# Which biaxial strain in the (0001) plane brings AlInO3 (R32) to the set mean nearest-neighbour distance

The question is at which biaxial strain in the (0001) plane the mean nearest-neighbour distance of AlInO3 (R32) comes to 1.9757 Å, within 0.0007 Å. It is settled by revPBE+D3(BJ) calculations run in CP2K. Calculations are available at -0.5, 0, +0.5 and +1 % and at no other settings.

Starting at −0.5 %: 1.9717 Å.
Stretching a crystal usually moves its atoms apart. With the current value too low, that points to 0 %, which gives 1.9760 Å.
Close enough to 1.9757 Å, and the search stops here.
Interpolated between runs, the point of exactly 1.9757 Å lies near −0.035 %.